The goal here is to find, among 14 crystals of two elements, one with a band gap of 9.06 eV, within 0.40 eV. Candidates were calculated one after another with sX-LDA in VASP. Be aware that the structures were not relaxed with the same method. The relaxation was done earlier with r2SCAN. The table below gives the mean atomic mass of each candidate, which is known beforehand.

```
candidate            mean atomic mass (u)
PtW (Pmma)                          189.5
InAg3 (Cu3Au type)                  109.6
CaF2 (Pnnm)                          26.0
HfO2 (P4_2/nmc)                      70.2
HgSe (P3_221)                       139.8
CdO (R3m)                            64.2
Cu2O (antifluorite)                  47.7
CaF2 (rutile)                        26.0
HgSe (rock salt)                    139.8
Hf4O (Pm-3m)                        146.0
Rb2O (antifluorite)                  62.3
Ca2C (antifluorite)                  30.7
CaF2 (P6_3/mmc)                      26.0
K2O (antifluorite)                   31.4
```

For crystals of two elements, previous calculations suggest a simple rule: where the mean atomic mass is higher, the band gap is mostly smaller. The next candidate is picked accordingly.

The first candidate is CdO, whose band gap comes out at 0.97 eV. Since the value is too low, the next candidate should have a lower mean atomic mass. That is CaF2 (rutile), at 26.0 u, and it yields 8.92 eV. The search is finished: this is the crystal that was sought, found after two runs.